The task was to find a crystal with an elastic constant C33 of 253.43 GPa, within 10.00 GPa, among 13 crystals that contain potassium. Calculations used MACE-MPA-0 in MACE, one crystal after another.

Earlier calculations gave the mean nearest-neighbour distance of each candidate. The table lists them.

```
candidate    structure  mean nearest-neighbour distance (Å)
KYNb2O6         P4/mmm                                 2.18
K6BiAs          P4/mmm                                 3.61
KLaNb2O6        P4/mmm                                 2.19
KZn4AsO3         P-6m2                                 2.13
Rb2KTa3O9         P3m1                                 2.13
KAgIBr             R3m                                 3.10
KNbS3              R3m                                 2.53
KLaV2O6         P4/mmm                                 2.10
KGdCo2O6        P4/mmm                                 2.05
K3IBr2           P-3m1                                 3.41
K2TiSb2S6          P-3                                 2.64
Cs2K3AgTeO2      P-4m2                                 2.68
KScNb2O6        P4/mmm                                 2.16
```

The choice followed earlier results for crystals that contain potassium. In these, the elastic constant C33 was mostly lower where the mean nearest-neighbour distance was larger.

The search began with K3IBr2, which gave 18.92 GPa.

Too low. The next candidate needed a smaller mean nearest-neighbour distance. KNbS3 had 2.53 Å and gave 61.07 GPa.

The result was below the target. We chose KGdCo2O6, whose mean nearest-neighbour distance was smaller at 2.05 Å. It gave 282.61 GPa.

Fitting a straight line to the last two results gave a mean nearest-neighbour distance of about 2.11 Å. The next run was on KLaV2O6, with 2.10 Å. The value was 259.45 GPa.

This was the one. It met the target of 253.43 GPa, and the search ended after four runs.